Calculations with SevenNet-l3i5 in SevenNet are used to find which of 13 crystals that contain tin has a formation energy of −1.7839 eV/atom to within 0.1000 eV/atom, treating one candidate at a time. For each candidate, the mean nearest-neighbour distance has already been calculated. The values are as follows.

```
candidate           mean nearest-neighbour distance (Å)
Mg2SnPI3 (P4/mmm)                                2.9275
CoRu2Sn (Heusler)                                2.6705
HfCd4SnO8 (P2/m)                                 2.1557
ZnSn2PbO4 (I4mm)                                 2.1765
AuPd2Sn (Ama2)                                   2.8131
Cu2HgSnTe4 (Aem2)                                2.6575
SiGeSn2O8 (Pm)                                   1.9178
SiSn (R-3m)                                      2.5938
SnPbTeO2 (I4mm)                                  2.4255
In3Ag2AuSn2 (Pm)                                 2.8474
Mg2GeSnO6 (Cm)                                   1.8879
SrHf2SnO6 (Amm2)                                 2.1220
Ca3Nb2SnO9 (P-3m1)                               2.1139
```

In earlier results for crystals that contain tin, the formation energies and mean nearest-neighbour distances mostly rise together: a larger mean nearest-neighbour distance goes with a higher formation energy. The search draws on this.

Beginning with SrHf2SnO6, the calculation yields a formation energy of −2.9352 eV/atom. As the value is too low, a candidate with a larger mean nearest-neighbour distance is selected, namely SiSn, with 2.5938 Å. Its result is 0.1664 eV/atom. The straight line defined by the two most recent results reaches the target at a mean nearest-neighbour distance near 2.2971 Å. Accordingly, ZnSn2PbO4 is calculated next, its mean nearest-neighbour distance of 2.1765 Å being the closest among those left. The result is −1.2217 eV/atom. This is above the target, so a crystal with a smaller mean nearest-neighbour distance is taken next. The choice is HfCd4SnO8, whose mean nearest-neighbour distance is 2.1557 Å, and it gives −1.6993 eV/atom. This crystal is therefore the one sought, and the search ends here.